Finding the biaxial strain in the (0001) plane at which ZrSnSeS3 (P3m1) reaches a target mean nearest-neighbour distance

The question is at what biaxial strain in the (0001) plane the mean nearest-neighbour distance of ZrSnSeS3 (P3m1) equals 2.5899 Å, give or take 0.0010 Å. Each run is a PBE+D3(BJ) calculation in VASP 6.6.1. The available settings are -3.6, -2.4, -1.2 and 0 %, and no others.

We start at -2.4 % and get 2.5699 Å. We are too low at the moment. Since stretching a crystal usually moves its atoms apart, -1.2 % is the sensible next step. It comes out at 2.5800 Å. A linear estimate from the last two points puts the target near 0.0 %. We run the closest available setting, 0 %, and get 2.5904 Å. This meets the target, and we stop.